What we want is the biaxial strain in the (100) plane at which Ti2VCrC4 (C2/m) has a density of 5.75 g/cm³, give or take 0.01 g/cm³. To find it, we run PBEsol calculations in VASP. Here the choice is fixed in advance: a run is possible at -1.6, -0.8, 0, +0.8 and +1.6 % and at no other setting.

We start at 0 % and get 5.62 g/cm³. Here is the reasoning. The value is too low, and stretching a crystal usually lowers its density. Following that, we pick -1.6 % and get 5.75 g/cm³. So we are within the tolerance of the target and can stop here.